The task is to find the biaxial strain in the (010) plane at which the volume per atom of CrGaF5 (Immm) reaches 13.115 Å³, within 0.040 Å³. Calculations with PBEsol in VASP answer it. The search is limited to 0, +1.5, +3 and +4.5 %. Runs cannot be made at any other setting.

First run: at 0 %, the value is 12.827 Å³.

The value so far is too low. It is known that stretching a crystal usually gives it more volume. The next setting is therefore +1.5 %. It gives 13.109 Å³. The result meets the target of 13.115 Å³ within the tolerance. The search stops after two runs.